Finding the share of In replaced by Ga at which In4SbAs2P (Pmm2) reached a chosen shear modulus

For In4SbAs2P (Pmm2), we looked for the share of In replaced by Ga at which the shear modulus was 28.6 GPa, give or take 0.5 GPa. We ran MACE-MPA-0 in MACE 0.3.16 at one setting after another. We could only run calculations at 25, 50, 75 and 100 %, so we limited the search to these settings.

As a starting point we chose 25 %. The result was 22.7 GPa. We had started at one end of the range, and the result there was already too low. Because no setting lay further out on that side, the search could only continue in the other direction. The next run used 50 % and returned 25.5 GPa. We drew a straight line through the last two results. It crossed the target at about 78 %, so we ran the nearest available setting, 75 %, and got 28.6 GPa. That result fell within the tolerance of the target, and we ended the search after three runs.